We want the volume per atom of Si3N4 (I-43d) to be 9.85 Å³, within 0.01 Å³. The question is which strain along [001] under uniaxial stress gives this. Calculations with PBE in ABINIT answer it. The runs can be done at -3, -1.5, 0, +1.5 and +3 %. No other settings are possible.

First, a run at 0 %. This gives 9.76 Å³. We have a value that is too low. It is known that stretching a crystal usually gives it more volume. This points to +1.5 % as the next setting. That run gives 9.81 Å³.

The last two runs define a straight line. On it, the target lies at roughly +2.7 %. The closest setting we can use is +3 %, which gives 9.85 Å³. This meets the target of 9.85 Å³ within the tolerance. The search took three runs.